### The biaxial strain in the (0001) plane that brings NiTe (NiAs type) to the wanted volume per atom

I search for the biaxial strain in the (0001) plane that gives NiTe (NiAs type) a volume per atom of 17.45 Å³, within 0.01 Å³. The runs use LDA in SIESTA. I can run the calculations at -1.5, -1, -0.5 and 0 % and at no other settings.

The first run, at 0 %, gives 17.63 Å³.

So far the value comes out too high. I choose -1 % next because stretching a crystal usually gives it more volume, and it gives 17.46 Å³.

That result is close enough to 17.45 Å³, and the search ends after two runs.